Aim: find which of 11 crystals of space group Imm2 has a mean nearest-neighbour distance of 2.7067 Å, within 0.0200 Å. The mean nearest-neighbour distance is calculated with AM05 in VASP 6.6.1, one candidate at a time. Known mean atomic mass of the candidates:

| candidate | mean atomic mass (u) |
|---|---|
| Al2Ga2InAs5 | 68.28 |
| LaYAl2O6 | 37.78 |
| Al2Ga2InP5 | 46.31 |
| Al3Sb2P | 59.24 |
| GaIn2Sb3 | 110.77 |
| Ga2InSb3 | 103.26 |
| Si2Ge | 42.93 |
| Ga3Sb2P | 80.61 |
| VWN2 | 65.70 |
| In3Sb2P | 103.16 |
| ZrWN2 | 75.77 |

Earlier results for crystals of space group Imm2 show a trend. Those with a higher mean atomic mass mostly have a larger mean nearest-neighbour distance. This guides the choice of candidates.

1. The search starts with Al2Ga2InP5. Result: 2.3853 Å.
2. Below the target. Next candidate: Ga3Sb2P, with a higher mean atomic mass of 80.61 u. Result: 2.4595 Å.
3. The result is too low. Next is a crystal with a higher mean atomic mass: Ga2InSb3, with 103.26 u. It gives 2.6801 Å.
4. This is too low. The next choice is GaIn2Sb3, whose mean atomic mass is higher, at 110.77 u. It gives 2.7171 Å.

GaIn2Sb3 gives 2.7171 Å. This meets the target of 2.7067 Å, after four runs.